## Adjusting biaxial strain in its plane to reach a target band gap for In2SeS (single layer)

This section describes a search for the biaxial strain in its plane at which the calculated band gap of In2SeS (single layer) equals 2.66 eV within 0.04 eV. All runs used HSE06@PBE as implemented in GPAW 26.7.0. The crystal structures had previously been relaxed with PBEsol. Runs are available at -1.2, 0, +1.2 and +2.4 % and at no other settings.

The first run, at 0 %, gives 2.55 eV. As the result lies below the target and one point alone does not show which way to proceed, we tried +1.2 % next, obtaining 2.33 eV. The last step went in the wrong direction, so the next run was made on the other side, at -1.2 %. It gives 2.75 eV. Between the neighbouring settings -1.2 % and 0 % the result passes through the target of 2.66 eV, but neither setting itself comes within the tolerance. The best available result is therefore that for -1.2 %, 2.75 eV. On a linear interpolation, the target corresponds to about -0.7 %.